Which share of Zr replaced by Hf gives the wanted mean nearest-neighbour distance for CaZrS3 (Pnma)

Target: a mean nearest-neighbour distance of 2.5610 Å for CaZrS3 (Pnma), within 0.0009 Å. The setting to vary is the share of Zr replaced by Hf. All runs use PBEsol in the unnamed code. The search is limited to 0, 25, 50, 75 and 100 %. Runs cannot be made at any other setting.

At 0 %, the first calculation gives 2.5712 Å. The first run used the setting at one end of the range. Its value was too high. Only settings on one side remain. The next run uses 25 %. It gives 2.5670 Å. A straight line through the last two runs reaches the target at about 61 %. The nearest available setting is 50 %. It gives 2.5629 Å. The value moved toward the target but stopped short. So the next run goes further, to 100 %. The result is 2.5544 Å. The target falls between the values at 50 % and 100 %. The next run goes in between, at 75 %. The result is 2.5586 Å. The search ends without a match. The results for 50 % and 75 % bracket 2.5610 Å. No setting lies between them. Neither is close enough. The best is 50 %, which gives 2.5629 Å. A line through both results crosses the target near 61 %.